**Matching a target electron affinity within films with (110) faces that contain chlorine**

To find a crystal among 11 films with (110) faces that contain chlorine with an electron affinity of 2.7 eV to within 0.1 eV, sequential PBE calculations were carried out in GPAW 26.7.0. The band gap of each candidate, known from earlier calculations, is listed below.

| candidate | crystal structure | film | band gap (eV) |
|---|---|---|---|
| NaLiCl2(110) | – | 8 Å, Li at the surface | 4.545 |
| CsTlICl(110) | P4mm | 10.6 Å | 2.887 |
| BaCaCl4(110) | – | 10 Å, Ca at the surface | 4.372 |
| CsRbClF(110) | P4mm | 6.3 Å | 4.643 |
| Li2BrCl(110) | P4/mmm | 21.4 Å | 5.356 |
| Cs2PbCl6(110) | Fm-3m | 7.7 Å | 1.668 |
| CaCl2(110) | fluorite | 9.4 Å | 4.561 |
| BaPbCl4(110) | – | 10 Å, Pb at the surface | 3.562 |
| CsTlBrCl(110) | P4mm | 13.7 Å | 3.292 |
| RbKCl2(110) | – | 9 Å, Rb at the surface | 4.277 |
| KNaCl2(110) | – | 9 Å, Na at the surface | 4.040 |

Previous results on films with (110) faces that contain chlorine showed the band gap and the electron affinity mostly moving in opposite directions, those with a larger band gap having a smaller electron affinity. This guided the search. The first candidate was RbKCl2(110), with a calculated electron affinity of 1.3 eV. This result was too low, so a crystal with a smaller band gap was taken next: CsTlBrCl(110), with 3.292 eV, gave 1.9 eV. From a straight line through the two latest results, the target was expected near a band gap of 1.979 eV. We therefore calculated Cs2PbCl6(110), with 1.668 eV, and obtained 5.6 eV. A straight line through the last two results placed the target at a band gap of about 2.941 eV. Of the remaining candidates, CsTlICl(110) came closest, with 2.887 eV, and gave 2.1 eV. The search terminated after four runs without identifying the wanted crystal. Its band gap was constrained by the results and the guiding rule to lie between 1.668 eV and 2.887 eV, yet the untried candidates all lay outside this range. The result closest to it was 2.1 eV, obtained for CsTlICl(110).